Searching crystals of three elements for a target band gap

Which of 10 crystals of three elements has a band gap of 3.2 eV, within 0.1 eV? The band gap is calculated with PBE in SIESTA 5.4.2 for one candidate at a time. The structures were taken from an earlier relaxation with PBEsol.

The candidates and their known mean atomic mass are listed in the table below.

```
candidate,mean atomic mass (u)
Hf5NbC4 (P-3m1),103
CoNi2Sn6 (I4/mmm),99
LuCuS2 (P3m1),76
Mg6SeS5 (P3m1),32
Si3Ge3N8 (Pm),30
Hf3Ge3N8 (P-6),62
ZrTa3Si4 (Pm),93
Ga2SbP (P3m1),73
NbMnB (Fmmm),53
CoRh2O4 (spinel),47
```

Within crystals of three elements, earlier results link a higher mean atomic mass to a smaller value of band gap in most cases. The candidates are chosen accordingly.

The calculation for Hf3Ge3N8, taken first, yields 1.6 eV. Too low a value calls for a lower mean atomic mass, so Si3Ge3N8 (30 u) follows. It gives 3.2 eV. This is the crystal that was looked for, and the search ends.